Films with (100) faces that contain oxygen: screening for a given ionisation energy

Which of these 8 films with (100) faces that contain oxygen has an ionisation energy of 8.515 eV, within 0.200 eV? I calculated the ionisation energy with PBEsol+D3(BJ) in GPAW 26.7.0, one candidate at a time. Structure relaxation was done earlier with PBE, and I kept those structures here.

The band gap of each candidate is already known from earlier calculations, and I list it in the table below.

<table>
<tr><th>candidate</th><th>crystal structure</th><th>film</th><th>band gap (eV)</th></tr>
<tr><td>Al2CO(100)</td><td>Ima2</td><td>7.9 Å</td><td>0.234</td></tr>
<tr><td>SiO2(100)</td><td>–</td><td>8 Å, O at the surface</td><td>4.566</td></tr>
<tr><td>SnO2(100)</td><td>Pbcn</td><td>9.6 Å</td><td>1.024</td></tr>
<tr><td>MgO(100)</td><td>P4_2/mnm</td><td>13.9 Å</td><td>2.905</td></tr>
<tr><td>Rb2SnO2(100)</td><td>P2_12_12_1</td><td>11.8 Å</td><td>1.921</td></tr>
<tr><td>Si2SO3(100)</td><td>–</td><td>8 Å, S at the surface</td><td>0.587</td></tr>
<tr><td>SiGeO4(100)</td><td>Cmmm</td><td>6.1 Å</td><td>2.942</td></tr>
<tr><td>GeO2(100)</td><td>rutile</td><td>6.7 Å</td><td>2.148</td></tr>
</table>

The choice follows a trend seen earlier among films with (100) faces that contain oxygen, where a larger band gap mostly goes with a higher ionisation energy.

The search starts at Al2CO(100), whose ionisation energy is 4.849 eV.

That is too low, so next is a crystal with a larger band gap: MgO(100), with 2.905 eV. It gives 5.551 eV.

Below the target, so I went to a larger band gap. SiO2(100) (4.566 eV) gives 8.646 eV.

This is the crystal I was looking for, so the search ends here.